Search among crystals that contain titanium for a target mean nearest-neighbour distance

Among 12 crystals that contain titanium, one with a mean nearest-neighbour distance of 2.15 Å, within 0.03 Å, was sought. Each candidate was calculated in turn with MACE-MPA-0 in MACE.

The mean atomic mass was available for all candidates before the search and is shown in the following table.

\begin{tabular}{lrr}
\hline
candidate & structure & mean atomic mass (u) \\
\hline
TiCrAlC & P-6m2 & 34.71 \\
TiGeO4 & P2\_1/c & 30.75 \\
Hf2TiN3 & Immm & 74.48 \\
TiNbCN & I-4m2 & 41.70 \\
TiNbSe4 & P-4m2 & 76.11 \\
SrTi2SnO6 & P4/mmm & 39.81 \\
TiSi3O8 & P-4m2 & 21.68 \\
TiSnPb2O6 & Pm & 67.70 \\
SrTiSnPbS6 & F-43m & 65.38 \\
LiTiPt2 & Heusler & 111.24 \\
TiW7 & Im-3m & 166.84 \\
ZrTiN2O & Cc & 36.62 \\
\hline
\end{tabular}

Earlier results for crystals that contain titanium showed that those with a higher mean atomic mass mostly had a larger mean nearest-neighbour distance. This guided the choice of candidates.

1. The search began with TiW7, whose mean nearest-neighbour distance came out as 2.75 Å.
2. Being too high, this pointed to a crystal with a lower mean atomic mass. The choice was LiTiPt2, with 111.24 u, and it gave 2.67 Å.
3. The value exceeded the target, so the search moved to a lower mean atomic mass, taking TiNbCN (41.70 u). It gave 2.16 Å.

This crystal satisfied the target within the tolerance, and no further candidates were checked.